# Search over strain along [0001] under uniaxial stress for a chosen effective hole mass in AlBiO3 (R3c)

At which strain along [0001] under uniaxial stress does the effective hole mass of AlBiO3 (R3c) come to 1.39 mₑ, within 0.04 mₑ? Calculations with PW91 in Quantum ESPRESSO 7.5 are used to answer this. The structures used had previously been relaxed with PBEsol. Calculations are available only at the following settings: -2.4, -1.2, 0, +1.2 and +2.4 %.

At −2.4 %, the first run yields 1.19 mₑ. The first run was made at a setting at one end of the range, and its value was too low, so only settings on one side remain. The next run therefore uses 0 %, which gives 1.54 mₑ.

A straight line through the last two runs reaches the target at about −1.0 %. The nearest available setting is −1.2 %, which gives 1.39 mₑ. This is within the tolerance, and the search ends after three runs.